The aim is to find the biaxial strain in the (010) plane at which TiAlCoIr (Pmmm) has a volume per atom of 13.763 Å³, within 0.030 Å³. The runs use PBE in SIESTA. The possible settings are -2, -1, 0, +1 and +2 %. Values between them were not calculated.

The first run is made at -2 %. The result is 13.328 Å³. The result so far was too low. Since stretching a crystal usually gives it more volume, the next run used 0 %. It gave 13.623 Å³. The last two runs define a straight line. It meets the target at about +0.9 %. The next run is at +1 %, the nearest setting. The result is 13.771 Å³. This is close enough to the target. The search took three runs in all.